At what biaxial strain in the (0001) plane does GaFe3Bi (R-3m) attain a density of 9.78 g/cm³, to within 0.02 g/cm³? Calculations with PBE in GPAW 26.7.0 are used to answer this. Calculations are available only at the following settings: -1.6, -0.8, 0, +0.8 and +1.6 %.

The initial setting is 0 %. This gives 9.56 g/cm³. So far the value is too low. It is known that stretching a crystal usually lowers its density. The search therefore moves to -0.8 %, and the result is 9.67 g/cm³. The last two results, joined by a straight line, point to about -1.60 %. Calculation at the nearest available setting, -1.6 %, returns 9.78 g/cm³. This value satisfies the tolerance, and the search therefore ends.